Question: at which pressure does the lattice parameter c of NbAlO4 (P2_1/c) reach 4.7950 Å, within 0.0020 Å? Calculations with PBEsol in SIESTA are used to answer it. The settings at which a run can be performed are 0, 3, 6 and 9 GPa, and no intermediate values are available.

A first calculation at 0 GPa gives 4.8268 Å. 3 GPa is chosen next because the value so far is too high and pressure usually shortens the lattice parameters. It gives 4.8102 Å. Fitting a straight line to the last two results puts the target near 5.7 GPa. The run is made at 6 GPa, the nearest available setting, and gives 4.7942 Å. The result matches 4.7950 Å within the tolerance. The search ends here.